The aim is to identify which of 13 crystals of space group R-3m has a longitudinal speed of sound of 9.673 km/s, within 0.200 km/s. The longitudinal speed of sound is calculated for one candidate at a time with PBEsol in VASP.

Values of volume per atom from earlier calculations are given for all candidates in the following table.

```
candidate  volume per atom (Å³)
GaInO2                   12.680
Sn2SeS3                  23.949
CrB3                      7.769
CaPbCl4                  25.940
Ta2Al3Ni                 14.497
KScTe2                   31.396
NaTlO2                   13.488
ScInCu2O4                13.133
AlGaAu2O4                11.520
ScZr2B6                  10.007
KCoO2                    10.862
Ge3SnTe4                 27.012
Sc2GeS                   18.685
```

Earlier results for crystals of space group R-3m show that those with a larger volume per atom mostly have a lower longitudinal speed of sound. This is used to guide the choice of candidates. The search begins with Sn2SeS3, giving 3.933 km/s. As the last result is too low, CrB3, with a smaller volume per atom (7.769 Å³), was calculated next and gave 10.553 km/s. Joining the last two results by a straight line, the target corresponds to a volume per atom of approximately 9.920 Å³. The calculation for ScZr2B6, the nearest remaining candidate at 10.007 Å³, gave 10.064 km/s. A linear estimate from the last two points places the target near a volume per atom of 11.796 Å³. The closest remaining candidate is AlGaAu2O4, at 11.520 Å³, which yielded 5.226 km/s. A straight line through the last two results put the target at a volume per atom of about 10.129 Å³. Of the remaining candidates, KCoO2 came nearest (10.862 Å³) and gave 7.208 km/s. After five runs, the search was concluded. According to the guiding rule and the values computed so far, a suitable crystal would be expected to have a volume per atom in the range from 10.007 Å³ to 10.862 Å³. None of the remaining candidates lies in this range. Of the crystals examined, ScZr2B6 came closest, with 10.064 km/s.